### Biaxial strain in the (001) plane and the minimum direct gap of Cd2TeSe (P-4m2)

Calculations with mBJ in VASP show at which biaxial strain in the (001) plane the minimum direct gap of Cd2TeSe (P-4m2) comes to 1.51 eV, within 0.01 eV. All structures were first relaxed with PBE. The calculations here used those structures. The calculations can be done at -4.5, -3, -1.5 and 0 % only.

The first run, at -4.5 %, gives 1.45 eV. The search started from an extreme setting. That run gave a value that was too low. All remaining settings therefore lie on one side. The next choice was -1.5 %, which gave 1.55 eV. A linear estimate from the last two runs points to about -2.7 %. We run the closest setting, -3 %, and get 1.51 eV. This is close enough to the target of 1.51 eV. The search stops here.